## Finding the biaxial strain in the (001) plane that gives Zn3SiO5 (P4/nmm) a chosen minimum direct gap

We want to find the biaxial strain in the (001) plane at which Zn3SiO5 (P4/nmm) has a minimum direct gap of 1.68 eV, within 0.01 eV. To find it, we use calculations with PBE, carried out in VASP 6.6.1. Calculations are available only at the following settings: -1, -0.5, 0, +0.5 and +1 %.

The first run, at 0 %, gives 1.74 eV. Too high, then. One result alone does not show the direction, so the next run is at +1 %. The result is 1.69 eV. That is close enough to 1.68 eV, and the search stops after two runs.